Screening films that contain silicon for a set ionisation energy

Which of 13 films that contain silicon has an ionisation energy of 4.9 eV, within 0.1 eV? We calculate the ionisation energy with PBEsol in GPAW, one candidate at a time.

Earlier calculations give us a starting point: the band gap of each candidate, shown in the table below.

```
candidate       crystal structure              film  band gap (eV)
SiGe5C2(11-20)               P3m1             7.2 Å          0.334
Si3GeSn2(100)               I-4m2   4.1 Å, H-capped          1.362
SiGeSn(100)                  Imm2   8.3 Å, H-capped          0.698
SiGe(100)                   I-4m2   5.9 Å, H-capped          1.313
MgSiN2(010)                Pna2_1            16.2 Å          3.085
CaSiGe(11-20)                 R3m             9.7 Å          0.159
SiC(10-10)               wurtzite  10.7 Å, H-capped          2.583
ZrSiO4(100)                 I-4m2             7.4 Å          3.197
Zn2SiO4(110)                I-42d             9.9 Å          2.240
SiO2(101)                  rutile            11.3 Å          3.830
SnSiO4(010)                P2_1/c             9.1 Å          1.977
TiSiC2(11-20)                 R3m             7.9 Å          0.674
ZnSiN2(100)                Pna2_1            13.1 Å          2.120
```

For films that contain silicon, earlier results point to a simple trend: the band gap and the ionisation energy tend to rise together, so a larger band gap mostly means a higher ionisation energy. That trend guides our choice.

The first candidate is ZrSiO4(100), and its ionisation energy comes out at 5.8 eV.

Too high. The next candidate should have a smaller band gap, so we pick SiC(10-10), with 2.583 eV, and get 4.9 eV.

This is the crystal that meets the target, found after two runs.